ZrTi3O8 (Cm): finding the right biaxial strain in the (010) plane for a target band gap

We want the band gap of ZrTi3O8 (Cm) at 2.332 eV, within 0.010 eV, and need the biaxial strain in the (010) plane that gets us there. Method: PBEsol, program: VASP. The available settings are limited to 0, +1, +2 and +3 %, and the answer must be sought among these.

We started at 0 % and got 2.257 eV. Since the first run already used an extreme setting and its value was too low, the search can only move one way. +2 % is next and gives 2.426 eV.

A straight line through the last two runs hits the target at about +0.9 %. The nearest available setting is +1 %, which gives 2.331 eV. This falls within the tolerance of the target, and the search ends after three runs.